At which volume per atom does the pressure of Lu (Pm-3m) reach −0.1 GPa, within 0.2 GPa? This is answered with RPBE calculations in VASP. Only the following settings can be run: 33.529, 34.926, 36.323, 37.72 and 39.117 Å³.

We start at 36.323 Å³ and obtain −1.0 GPa. The value so far is too low. Since a smaller volume means a higher pressure, the next setting should lie on the side that corrects this, so the next run uses 34.926 Å³. It gives −0.1 GPa. That is close enough to the target −0.1 GPa, and the search ends after two runs.